**Dependence of the lattice parameter b of AlIn2Sb2P (C2/m) on pressure**

Calculations with PET-MAD-S 1.6, performed in UPET 0.3.1, are used to determine the pressure at which AlIn2Sb2P (C2/m) attains a lattice parameter b of 5.6389 Å, within 0.0100 Å. The admissible settings for a run are limited to 0, 2, 4 and 6 GPa.

The search begins at 0 GPa, where the result is 5.8483 Å. At this stage the result was too high. It is known that pressure usually shortens the lattice parameters. Accordingly, the search moved to 4 GPa, where the calculated value was 5.6951 Å.

A straight line through the last two runs reaches the target at about 5.5 GPa. The nearest available setting, 6 GPa, gives 5.6434 Å. This result lies within the tolerance, and the search ended.

The table below lists each run in the sequence in which it was performed.

| pressure (GPa) | b (Å) |
|---|---|
| 0 | 5.8483 |
| 4 | 5.6951 |
| 6 | 5.6434 |